### Formation energy of GeSn (R3m) as a function of share of Ge replaced by Si

Using VASP 6.6.1 with PBEsol, we search for the share of Ge replaced by Si that brings the formation energy of GeSn (R3m) to 0.112 eV/atom within 0.009 eV/atom. The accessible settings are restricted to 0, 40, 60, 80 and 100 %.

Starting at 60 % gives 0.157 eV/atom. The result lies above the target. To find the direction, we calculate at 0 % and obtain 0.089 eV/atom.

The target lies between the results at 0 % and 60 %, so 40 % is tried next. It gives 0.133 eV/atom. The search ends without a match. The target of 0.112 eV/atom falls between the results for 0 % and 40 %, adjacent settings, yet neither is within tolerance. The nearest is 40 % (0.133 eV/atom). Interpolating linearly, the target would be reached at about 21 %.

The following table collects all runs above, in order of execution.

| share replaced (%) | formation energy (eV/atom) |
|---|---|
| 60 | 0.157 |
| 0 | 0.089 |
| 40 | 0.133 |